Screening crystals of space group Cmmm by maximum zone-centre phonon frequency without LO shift

We searched 10 crystals of space group Cmmm for a maximum zone-centre phonon frequency without LO shift of 713.8 cm⁻¹ within 20.0 cm⁻¹, running SevenNet-l3i5 in SevenNet on one candidate at a time.

The table gives the mean atomic mass of each candidate, known in advance.

```
candidate	mean atomic mass (u)
RuGeO4	39.62
Al8CoCuRh2Ru4	59.28
MgHgF4	50.15
CaMgF4	23.40
Zn3SnS4	55.39
Mn3Zn4Pt	77.68
LiAlO2	16.48
AlCu2B2	35.14
TaCrS4	60.20
Hf3SnO8	65.18
```

For crystals of space group Cmmm, a higher mean atomic mass had mostly come with a lower maximum zone-centre phonon frequency without LO shift in earlier results, so the search followed that trend.

First, CaMgF4 was calculated and gave 468.2 cm⁻¹. To bring the value up, we picked LiAlO2, with a lower mean atomic mass of 16.48 u, and obtained 722.6 cm⁻¹. It met the target of 713.8 cm⁻¹, so no further crystals were examined.